Which biaxial strain in the (100) plane gives TiSi2O6 (C2) the wanted density

For TiSi2O6 (C2), we look for the biaxial strain in the (100) plane at which the density equals 2.471 g/cm³ to within 0.006 g/cm³. Each run uses PBEsol in the unnamed code. Runs are possible only at -1, 0, +1 and +2 %, so the answer is limited to these settings.

The first run, at 0 %, gives 2.513 g/cm³.

The current result is too high, and stretching a crystal usually lowers its density. The search accordingly continues with +2 % and obtains 2.426 g/cm³.

A linear estimate from the last two runs puts the target near +1.0 %. We run at +1 %, the closest available setting, and obtain 2.469 g/cm³.

That meets the target of 2.471 g/cm³ within the tolerance. The search ends after three runs.